# Searching crystals of three elements for a given effective electron mass

Consider 14 crystals of three elements. Using PBEsol in the unnamed code, we calculate the effective electron mass candidate by candidate until one reaches 0.300 mₑ within 0.030 mₑ. Earlier calculations give the band gap of each candidate, as listed in the table below.

```
candidate             band gap (eV)
NbTlO4 (P2/c)                  2.19
Cs2SnBr6 (Fm-3m)               1.27
Cs2Ge2O3 (R-3m)                0.96
Ca3Ta2O8 (R-3m)                4.08
Mg2SnS3 (Immm)                 0.87
Ba2Cu2O3 (C2/m)                1.78
Zr2SN2 (P6_3/mmc)              0.54
Li7NbO6 (R3)                   3.82
HfWO5 (Pmn2_1)                 0.99
Na2PbO2 (P2_12_12_1)           2.20
LuY3O6 (R3)                    4.32
Sc4InN5 (Immm)                 0.53
Ga4In3P7 (R3m)                 0.76
Na2Ag7P3 (C2/m)                0.67
```

For crystals of three elements, earlier results indicate that band gap and effective electron mass mostly rise together: those with a larger band gap tend to have a larger effective electron mass. We let this steer the search. Beginning with LuY3O6, we find 0.466 mₑ. We are above the target and therefore move to a smaller band gap. For Li7NbO6, at 3.82 eV, we find 2.490 mₑ. This time the rule of thumb fails: Li7NbO6 lies further from the target than before, so the band gap cannot be all that counts. The search continues. Since the result is too high, we choose Sc4InN5, whose band gap of 0.53 eV is smaller. The calculation gives 0.291 mₑ. We have therefore found the crystal we were looking for, after three runs in total.